For SrSe (rock salt), we look for the thickness of a film with (110) faces at which the ionisation energy equals 4.35 eV within a tolerance of 0.01 eV. The answer is found by running LDA calculations in VASP 6.6.1 at several settings. The geometries come from an earlier relaxation with PBEsol and were kept as they were for the present calculations. Runs can be carried out at 6.6, 11, 15.4 and 19.7 Å and at no other settings.

At 15.4 Å, the starting point, the calculation yields 4.32 eV. Because the value falls short of the target and the right direction cannot be told from a single run, a second run is placed at 6.6 Å, with the result 3.97 eV. Since the previous step led away from the target, the setting is changed the other way, to 19.7 Å, where the value is 4.35 eV. This is within the tolerance of the target, so the search ended here after three runs.